The question is which of 11 crystals that contain niobium has a density of 9.96 g/cm³ within 0.20 g/cm³. To answer it, we calculate the density with revPBE in the unnamed code, taking the candidates one by one. As a guide, the following table gives the known mean atomic mass of each candidate.

| candidate | mean atomic mass (u) |
|---|---|
| NbAl2Co (I-4m2) | 51.45 |
| NbCrC2 (P4/mmm) | 42.23 |
| TaNbO5 (P2/m) | 50.55 |
| NbRuMo (P3m1) | 96.64 |
| NbAl2Ir (I-4m2) | 84.77 |
| NbAl2Pt (I-4m2) | 85.49 |
| NbCrMo (P3m1) | 80.28 |
| HfNb2Si6 (C222) | 59.20 |
| Nb2VSi6 (C222) | 45.03 |
| NbWMo (P3m1) | 124.23 |
| NbO2 (rutile) | 41.63 |

Within crystals that contain niobium, earlier results show that a higher density is mostly found together with a higher mean atomic mass, and we let this guide the choice.

The search opens with NbCrMo, whose calculated density is 8.67 g/cm³. To raise the result, a candidate with a higher mean atomic mass is selected: NbRuMo (96.64 u), giving 9.99 g/cm³. With this result inside the tolerance, we have found the crystal we were looking for.